Locating the biaxial strain in the (11-20) plane at which Sn2SeS3 (P3m1) attains a prescribed volume per atom

Calculations with PET-OMat-S+D3(BJ) in UPET are used to determine the biaxial strain in the (11-20) plane at which Sn2SeS3 (P3m1) attains a volume per atom of 23.8 Å³, to within 0.1 Å³. At our disposal are runs at the settings -3, -1.5, 0, +1.5 and +3 % and at no others, and it is within this set that the answer has to be found.

At +3 %, the starting point, the result is 24.6 Å³.
It is known that stretching a crystal usually gives it more volume. With the current value too high, this fixes the side on which the search must continue, and the run with 0 % returned 23.5 Å³.
A linear estimate from the last two results places the target at about +0.8 %, so the next run is made at +1.5 %, the closest setting available, and gives 24.0 Å³.
The search ends without a setting that meets the tolerance. The neighbouring settings 0 % and +1.5 % give results on either side of 23.8 Å³, but neither lies close enough to it. The nearer of the two is +1.5 %, with 24.0 Å³, and a straight line between the two results reaches 23.8 Å³ at about +0.9 %.